Which of 15 crystals that contain strontium has a transverse speed of sound of 2.16 km/s, within 0.10 km/s? The transverse speed of sound is calculated with LDA in SIESTA 5.4.2, one candidate at a time.

The table below gives the mean nearest-neighbour distance of every candidate. These values come from earlier calculations.

| candidate | structure | mean nearest-neighbour distance (Å) |
|---|---|---|
| SrMo2PbO8 | I-4 | 1.91 |
| SrZrO3 | cubic perovskite | 2.22 |
| SrNbO3 | cubic perovskite | 2.16 |
| Sr2TiNbO6 | P4/mmm | 2.11 |
| BaSrTi2O6 | Fm-3m | 2.12 |
| Ba3SrCl8 | Pm-3m | 3.01 |
| BaSrScTaO6 | F-43m | 2.15 |
| BaSr3Cl8 | Pm-3m | 2.98 |
| SrSi2 | R-3m | 2.64 |
| SrHfO3 | cubic perovskite | 2.20 |
| BaSrNb2O6 | P4/mmm | 2.17 |
| SrHfCu10 | P6/mmm | 2.48 |
| SrGeS3 | cubic perovskite | 2.57 |
| SrAgO2 | P4/mmm | 2.22 |
| SrPbSe2 | R-3m | 3.06 |

Earlier results for crystals that contain strontium show that those with a larger mean nearest-neighbour distance mostly have a lower transverse speed of sound. This guides the choice of candidate. The search begins with Sr2TiNbO6, which gives a transverse speed of sound of 4.51 km/s. The result is too high. We turn to a larger mean nearest-neighbour distance and choose Ba3SrCl8 (3.01 Å). It yields 1.99 km/s. A straight line through the last two results puts the target at a mean nearest-neighbour distance of about 2.95 Å. Of the crystals left, BaSr3Cl8 comes nearest, with 2.98 Å. It gives 2.09 km/s. This meets the target of 2.16 km/s, so the search ends here.